The task here is to find, among 11 crystals of four elements, a crystal whose mean nearest-neighbour distance is 2.478 Å within 0.030 Å. Each candidate is calculated in turn with SevenNet-l3i5+D3(BJ) in SevenNet. As a guide, the following table lists the known mean atomic mass of each candidate.

| candidate | mean atomic mass (u) |
|---|---|
| GaCuTeSe (I2_12_12_1) | 85 |
| BaSrSO (R3m) | 68 |
| SrSbSe2F (P4/nmm) | 77 |
| Ba2SrZr3O9 (P4/mmm) | 52 |
| GaIn5Se4S2 (Cm) | 85 |
| Bi2Sb2Te3Se3 (R3m) | 128 |
| ScNbGe2O8 (I-4) | 34 |
| ZnCd3Te2Se2 (P3m1) | 102 |
| Mg2GeSnO6 (R3) | 34 |
| WMoSe2S2 (P-6m2) | 84 |
| ScAl2InN4 (Pm) | 34 |

The search is guided by a trend seen in earlier results for crystals of four elements, namely that those with a higher mean atomic mass mostly also have a larger mean nearest-neighbour distance. We begin with Bi2Sb2Te3Se3, whose mean nearest-neighbour distance comes out at 2.982 Å. Since the value is too high, we choose GaCuTeSe, which has a lower mean atomic mass of 85 u. The calculation yields 2.462 Å. This crystal therefore meets the target of 2.478 Å within the tolerance, and the search ends after two runs.